### Finding the biaxial strain in the (100) plane that gives SiSe2 (Ibam) a target minimum direct gap

For SiSe2 (Ibam), we search for the biaxial strain in the (100) plane that gives a minimum direct gap of 1.736 eV within 0.010 eV, using rev-vdW-DF2 in VASP. For this question, the data set offers runs at -1.5, 0, +1.5 and +3 % and nowhere else.

Starting at 0 %, the calculation gives 1.657 eV. The value lies below the target. A single run cannot tell the direction, so we try +3 % next and obtain 1.817 eV. A straight line through the last two runs reaches the target at about +1.5 %. The nearest available setting is +1.5 %, which gives 1.740 eV. That matches the target of 1.736 eV within the tolerance, and the search ends after three runs.

Here, in chronological order, are all the runs covered above.

```
strain (%)  minimum direct gap (eV)
0                             1.657
3                             1.817
1.5                           1.740
```